## Which of the crystals of four elements has the wanted longitudinal speed of sound

There are 15 crystals of four elements to choose from. We look for one with a longitudinal speed of sound of 6.31 km/s, within 0.08 km/s, calculating one candidate at a time with rigid-ion Morse in LAMMPS.

The table below lists the volume per atom of each candidate, as known from earlier calculations.

| candidate | structure | volume per atom (Å³) |
|---|---|---|
| CaSc2ZrO6 | R3 | 12.63 |
| BaSc2TiO6 | Imm2 | 12.86 |
| CaMgGe4O10 | P1 | 11.25 |
| SiGe2SnO8 | P2/m | 9.73 |
| ZrTiMn2O6 | R3 | 11.74 |
| BaZrFe2O6 | R3 | 12.34 |
| MgZnGeO4 | Imma | 10.35 |
| SiGeSn2O8 | Cmmm | 10.36 |
| SrSc2TiO6 | R3 | 12.53 |
| BaCaZr2O6 | Fm-3m | 14.42 |
| SrCoGe2O6 | C2/c | 13.10 |
| MgZnSi2O6 | R3 | 9.16 |
| Ba2SrSn3O9 | Cmmm | 13.85 |
| SrCaGe2O6 | P4/mmm | 10.87 |
| Ca2TiSnO6 | R3 | 12.86 |

Among crystals of four elements, a larger volume per atom has in earlier results mostly gone together with a lower longitudinal speed of sound. The search draws on this tendency.

1. The search starts with SrCaGe2O6. The result is 7.98 km/s.
2. The value lies above the target. A larger volume per atom is called for, and Ba2SrSn3O9, at 13.85 Å³, gives 6.33 km/s.

With this result the target is met within the tolerance. This crystal is the answer, and the search took two runs.